To find which of 13 crystals that contain germanium comes within 0.09 μB of a maximum instantaneous d-shell moment of 2.76 μB, I ran PBEsol+DMFT in w2dynamics for one candidate at a time. These values rest on structures relaxed with PBEsol. The DMFT results are for the paramagnetic state at 600 K.

Earlier calculations already give the maximum lasting d-shell moment of every candidate. They are listed below.

| candidate | structure | max. lasting moment of a d shell (μB) |
|---|---|---|
| Fe6CoGe | P4/mmm | 2.225 |
| Fe6SiGeB | P-6 | 1.512 |
| Mn2AlCo4Ge | P4/nmm | 3.333 |
| MnNiGe | P6_3/mmc | 2.783 |
| Mn3ZnGe2 | P6/mmm | 1.784 |
| Mo3Ge | Pm-3n | 0.064 |
| BaCo2Ge2 | I4/mmm | 0.119 |
| Fe6PtGe | P4/mmm | 2.018 |
| LaRh2Ge2 | I4/mmm | 0.070 |
| Mn2SiGe | P2_1 | 0.860 |
| MnPtGe | P6_3/mmc | 3.421 |
| CrFeCoGe | F-43m | 2.249 |
| CrCo2Ge | Heusler | 2.842 |

In earlier results for crystals that contain germanium, the maximum instantaneous d-shell moment was mostly larger where the maximum lasting d-shell moment was larger. I took this as the guide for the search.

The search begins with Fe6CoGe, whose maximum instantaneous d-shell moment is 2.54 μB. The value is too low, so a larger maximum lasting d-shell moment is needed. MnNiGe, at 2.783 μB, gives 3.13 μB. The last two results give a linear estimate of about 2.433 μB for the maximum lasting d-shell moment. Among the remaining candidates, CrFeCoGe is nearest at 2.249 μB. It gives 2.81 μB. This crystal is the one being sought, so the search ends after three runs.